**Setting the band gap of YGa2N3 (Cm) by variation of pressure**

Target for this series: a band gap of 1.16 eV for YGa2N3 (Cm), within 0.01 eV, by adjusting the pressure. Calculations are done with PBE in SIESTA 5.4.2. It should be recorded that runs were possible at 0, 2.5, 5 and 7.5 GPa and at no other settings.

The first run, at 2.5 GPa, gave 1.10 eV. As the value is too low and the direction is not yet known, a second point was calculated at 7.5 GPa. The result was 1.22 eV.

A linear estimate from the last two results places the target near 5.0 GPa. The run at 5 GPa, the closest setting available, gave 1.16 eV. This result falls within the accepted tolerance around the target of 1.16 eV. No further setting was tested.